Adjusting the biaxial strain in its plane to set the mean nearest-neighbour distance of InSe (single layer)

We want to find the biaxial strain in its plane at which InSe (single layer) has a mean nearest-neighbour distance of 2.659 Å, give or take 0.002 Å. The runs use PBE in GPAW. We can run the calculation at -1.5, -0.75, 0, +0.75 and +1.5 %, and at no other setting.

At 0 %, the first calculation gives 2.675 Å.

The result so far is too high, and stretching a crystal usually moves its atoms apart. On that basis the search continues with −1.5 %, which returns 2.660 Å.

With this result inside the tolerance, the search is complete. It took two runs in total.